The target is a mean nearest-neighbour distance of 2.717 Å for LiAuI4 (P2_1/c), within 0.001 Å. We calculate with PBE+D3(BJ) in VASP 6.6.1 to locate the biaxial strain in the (001) plane that gives it. Runs are available at 0, +0.5, +1 and +1.5 % and at no other setting.

A first calculation at +1 % gives 2.720 Å. It is known that stretching a crystal usually moves its atoms apart. As the present result is too high, the search continues with +0.5 % and finds 2.717 Å. With this the search reaches 2.717 Å within the tolerance and stops.